**Choice of the thickness of a film with (001) faces for a prescribed net spin moment per atom of Co (fcc)**

We determine the thickness of a film with (001) faces at which the net spin moment per atom of Co (fcc) reaches 1.77 μB within 0.01 μB, using vdW-DF-cx calculations in SIESTA. The calculations used structures relaxed at the PBEsol level. Calculations are available only at the following settings: 3.5, 8.8, 14 and 19.3 Å.

At 14 Å, the initial calculation yields 1.62 μB. Too low. To determine the trend, a second run is made at 8.8 Å, yielding 1.66 μB. The target is not yet reached, though the direction is correct. At 3.5 Å the result is 1.77 μB. This meets the target of 1.77 μB within tolerance, and the search stops.